**The biaxial strain in the (001) plane needed for a given mean nearest-neighbour distance of ZrBrN (Pmmn)**

Calculations with r2SCAN+D3(BJ) in VASP 6.6.1 are used to find at which biaxial strain in the (001) plane the mean nearest-neighbour distance of ZrBrN (Pmmn) equals 2.3542 Å, within 0.0020 Å. Calculations are available only at -1.6, -0.8, 0, +0.8 and +1.6 %.

Starting at 0 %, the result is 2.3460 Å.

The value found up to this point is too low. Stretching a crystal usually moves its atoms apart, so the search moves to +0.8 %, where the result is 2.3555 Å. That is close enough to the target of 2.3542 Å, and the search stops here.